Choosing the biaxial strain in the (11-20) plane that gives AlGa2As2P (P3m1) its target density

Problem: at which biaxial strain in the (11-20) plane does the density of AlGa2As2P (P3m1) reach 4.457 g/cm³, to within 0.009 g/cm³? This is answered by calculations with PBEsol in the unnamed plane-wave code. The runs are restricted to -1.5, -0.75, 0, +0.75 and +1.5 %, and no other settings are available.

At 0 % the result is 4.394 g/cm³. The current result is too low. Given that stretching a crystal usually lowers its density, -0.75 % is the sensible next choice, and it yields 4.441 g/cm³. The last step went the right way but not far enough, so we go on to -1.5 %. It gives 4.487 g/cm³. No setting meets the tolerance. The neighbouring settings -1.5 % and -0.75 % give results either side of the target of 4.457 g/cm³, but neither lies close enough. The nearer is -0.75 %, with 4.441 g/cm³, and a straight line between the two results reaches 4.457 g/cm³ at about -1.01 %.